One of 12 films with (11-20) faces with a surface energy of 0.6 J/m², within a tolerance of 0.1 J/m², is sought. The candidates are calculated in turn with PBE, using GPAW 26.7.0.

From earlier calculations, the mean nearest-neighbour distance is known for each of the candidates. The table below gives these values.

```
candidate        crystal structure    film  mean nearest-neighbour distance (Å)
ZnInNiSb(11-20)               P3m1   8.5 Å                                2.547
Ga2SiTe(11-20)                P3m1   8.3 Å                                2.502
SiGeC(11-20)                  P3m1  10.0 Å                                1.942
GeTe(11-20)                    R3m  16.9 Å                                2.802
GaBAs2(11-20)                 P3m1   9.3 Å                                2.203
HfSiC2(11-20)                 P3m1   5.0 Å                                1.954
InSb2P3(11-20)               P-6m2   9.3 Å                                2.505
GaAlAs2(11-20)                 R3m  10.2 Å                                2.472
BeSe(11-20)               wurtzite  14.6 Å                                2.209
WSiC2(11-20)                  P3m1   9.3 Å                                1.907
MnCdPI(11-20)                 P3m1   3.9 Å                                2.582
AlN(11-20)                wurtzite  11.0 Å                                1.866
```

Among films with (11-20) faces, earlier results indicate that the surface energy is mostly lower where the mean nearest-neighbour distance is larger. The candidates are selected with this in mind. The calculation is first performed for MnCdPI(11-20), yielding a surface energy of 0.1 J/m². This result is too low, so a crystal with a smaller mean nearest-neighbour distance is taken next: GaAlAs2(11-20), with a mean nearest-neighbour distance of 2.472 Å. It gives 0.6 J/m². The result lies within the tolerance of the target, so this is the crystal that was looked for, and the search is concluded after two runs.